Finding the biaxial strain in its plane that gives BiSbTe3 (single layer) a chosen electron affinity

This section looks for the biaxial strain in its plane that gives BiSbTe3 (single layer) an electron affinity of 4.750 eV, allowing a tolerance of 0.040 eV. The calculations were carried out with PBEsol in VASP 6.6.1. It should be said that runs could only be carried out at 0, +0.75, +1.5 and +3 %, and no intermediate settings were considered.

The search began with a run at +0.75 %, giving 4.506 eV.

This is too low, and one run does not show which way to go, so a second run was made at 0 %. It gives 4.395 eV.

A straight line through the last two runs reaches the target at about +2.40 %. The nearest available setting is +3 %, which gives 4.838 eV.

Since the target falls between the values at +0.75 % and +3 %, I tried +1.5 %, which lies between them, and it gives 4.620 eV.

The search found no setting within the tolerance. The results for +1.5 % and +3 %, which are neighbours, lie on either side of the target of 4.750 eV. Of these, +3 % is closer, with 4.838 eV. By linear interpolation, the target would be reached at about +2.39 %.